**Search for the biaxial strain in the (110) plane that gives RbKIBr (P4/mmm) a target strain normal to the plane**

The question is at which biaxial strain in the (110) plane the strain normal to the plane of RbKIBr (P4/mmm) reaches −0.150 %, within 0.030 %. Calculations with PET-OMat-S+D3(BJ) in UPET answer it. Only the settings -1.6, -0.8, +0.8 and +1.6 % are available for runs.

The search starts at −1.6 %. The result is 0.305 %. Status: the value is too high. Known relation: a crystal that is stretched in a plane usually gets thinner across it. Next setting: +0.8 %. Result: −0.140 %. The tolerance is met. The search concludes with two runs in total.